Search over the pressure for a specified band gap in Si5Ge (Imm2)

This workflow searches for the pressure that brings the band gap of Si5Ge (Imm2) to 0.977 eV (tolerance 0.007 eV). Each run is an HSE06@PBE calculation in GPAW. Structural relaxation was carried out separately, using PBEsol, before the properties were calculated. Runs are possible at 0, 2, 4, 6 and 8 GPa and at no other setting.

At 2 GPa, the initial run yields 1.073 eV.

The result exceeds the target. To establish the direction, a further run is made at 6 GPa, returning 1.007 eV.

Drawing a straight line through the two most recent points suggests about 7.8 GPa. The closest setting that can be used is 8 GPa, yielding 0.975 eV.

This meets the target of 0.977 eV within the tolerance, which concludes the search.